The aim was to find, among 10 point defects in crystals that contain sodium, a crystal whose defect formation energy equals 1.229 eV to within 0.300 eV. Each candidate was calculated in turn using MACE-MPA-0 in MACE.

Earlier calculations provide the outward shift of the neighbours of each candidate. These are collected in the following table.

| candidate | crystal structure | defect | mean outward shift of neighbours (Å) |
|---|---|---|---|
| NaLiNb2O6 | R3 | Nb-on-Li antisite, cell of 40 atoms | −0.06 |
| Na2PtO2 | Immm | Na-on-Pt antisite, −1.2% biaxial strain in the (001) plane, cell of 35 atoms | 0.15 |
| Na6HgSb | P-6m2 | Sb-on-Na antisite (site 2 of 2), cell of 24 atoms | −0.11 |
| Na2PtC2 | P-3m1 | Na vacancy, cell of 29 atoms | 0.07 |
| NaLiBrCl | R3m | Li vacancy, cell of 27 atoms | 0.16 |
| Na2Be3S4 | P-6m2 | Na vacancy (12-fold site), cell of 26 atoms | 0.03 |
| NaLiCu2O4 | P-1 | O vacancy (4-fold site), cell of 23 atoms | 0.01 |
| NaAg3Br2Cl2 | P4mm | Cl vacancy (next to 5 Ag and 1 Na), cell of 31 atoms | −0.55 |
| Na4IrO4 | I4/m | Ir vacancy, cell of 35 atoms | 0.49 |
| Na3SbO3 | I-43m | Sb vacancy, cell of 27 atoms | 0.37 |

The selection relied on a trend seen in earlier results for point defects in crystals that contain sodium, in which a larger outward shift of the neighbours usually accompanies a higher defect formation energy.

1. For the first candidate, the Na vacancy in Na2Be3S4, the calculation gave 1.818 eV.
2. The result lies above the target. The next candidate, the Nb-on-Li antisite in NaLiNb2O6, has a smaller outward shift of the neighbours (−0.06 Å) and gave 1.300 eV.

This crystal thus satisfies the target of 1.229 eV and concludes the search.